Calculations with vdW-DF-cx in SIESTA 5.4.2 are used to search 12 crystals that contain oxygen. The target is an effective electron mass of 0.47 mₑ, with a tolerance of 0.01 mₑ. One candidate is calculated at a time. The geometries were not relaxed with the same method. They had been relaxed with PBEsol in advance. The minimum direct gap of each candidate is known from earlier calculations. The values are listed below.

```
candidate,structure,minimum direct gap (eV)
ZrGeO4,Cmmm,1.3
NaAgH2O2,Pma2,1.4
BaTiO3,cubic perovskite,1.9
AlIn3Cu4O8,C2/m,0.7
Si2SnO6,C2,3.6
ZnBeO2,I-42d,2.9
Ge2SnO6,C2,2.8
ZnCdW2O8,P2,2.9
Ba2SrSn3O9,P4/mmm,1.3
KBiO2,P4mm,1.2
BaSrTi2O6,Pm,2.4
KLaHf2O6,Pmm2,3.7
```

We draw on earlier results for crystals that contain oxygen. In these, a larger minimum direct gap usually comes with a larger effective electron mass. The search is guided accordingly. First, ZnCdW2O8 is calculated. Its effective electron mass is 1.88 mₑ. Too high. We move to a smaller minimum direct gap and select AlIn3Cu4O8, with 0.7 eV. There the value is 0.47 mₑ. This crystal meets the requirement, and the search ends.